For BSb (zinc blende), the goal is a mean nearest-neighbour distance of 2.47 Å within 0.01 Å, and the share of B replaced by Al that gives it is sought through PBE calculations in the unnamed code. Only the settings 0, 25, 50, 75 and 100 % were available for the runs.

With the setting at 0 %, the first result is 2.28 Å. Starting at the edge of the range produced a result that was too low. The search therefore continues on the one remaining side with 25 %, for which the calculation gives 2.38 Å. The last two runs, joined by a straight line, point to about 48 %. The run is made at 50 %, the nearest available setting, with a result of 2.44 Å. Further along in the same direction, the run at 75 % gives 2.49 Å. Since the target of 2.47 Å falls between the results for 50 % and 75 %, and no setting lies between these two, no run can meet the tolerance. Setting 75 % gives the closest value, 2.49 Å. Interpolating linearly, the target would be reached at about 65 %.